A crystal with a wanted mean nearest-neighbour distance among crystals of space group R-3m

Suppose a mean nearest-neighbour distance of 2.6207 Å is required, within 0.0200 Å. Which of 9 crystals of space group R-3m provides it? We calculate candidates one at a time, using GPAW with r2SCAN. Already available for each candidate is its mean atomic mass, as listed here.

| candidate | mean atomic mass (u) |
|---|---|
| CaGa2 | 59.84 |
| Pb2TeSe | 155.24 |
| RbNbN2 | 51.60 |
| AlPt | 111.03 |
| NaNbN2 | 35.98 |
| Si3Sn | 50.74 |
| RbIrS2 | 85.45 |
| GaBAs2 | 57.59 |
| NbCu | 78.23 |

For crystals of space group R-3m, a higher mean atomic mass mostly goes with a larger mean nearest-neighbour distance, as earlier results show. We use this to choose. We begin with Pb2TeSe and obtain 3.1397 Å. To bring the result down, the search picks a crystal with a lower mean atomic mass: RbIrS2 (85.45 u). It gives 2.5762 Å. Too low, then. Next is AlPt, whose mean atomic mass of 111.03 u is higher, and it yields 2.6302 Å. Since this crystal meets the target, the search is complete after three runs.